### Finding the biaxial strain in the (11-20) plane that gives Ti7C3N4 (R3m) a chosen strain normal to the plane

Which biaxial strain in the (11-20) plane gives Ti7C3N4 (R3m) a strain normal to the plane of 0.43 %, within 0.08 %? We find out by calculation with r2SCAN in the unnamed plane-wave code. Runs are available only at -1.5, -0.75, +0.75 and +1.5 %.

First run: at +0.75 %, the result is −0.40 %.
So far the value is too low. We know that a crystal that is stretched in a plane usually gets thinner across it. The search therefore moves to −0.75 %. The result is 0.42 %.
This meets the target within the tolerance. The search took two runs.